Finding the strain along [11-20] under uniaxial stress that gives Al2GaIn3N6 (P3m1) its wanted volume per atom

At which strain along [11-20] under uniaxial stress does the volume per atom of Al2GaIn3N6 (P3m1) reach 13.429 Å³, within 0.008 Å³? Calculations with PET-OMat-S in UPET 0.3.1 answer this. The available runs use -0.8, 0, +0.8 and +1.6 %, and nothing lies in between.

We start at 0 % and obtain 13.476 Å³. At this point the value is too high. The next run uses -0.8 %, because stretching a crystal usually gives it more volume, and it gives 13.424 Å³. This meets the target of 13.429 Å³ within the tolerance, after two runs in total.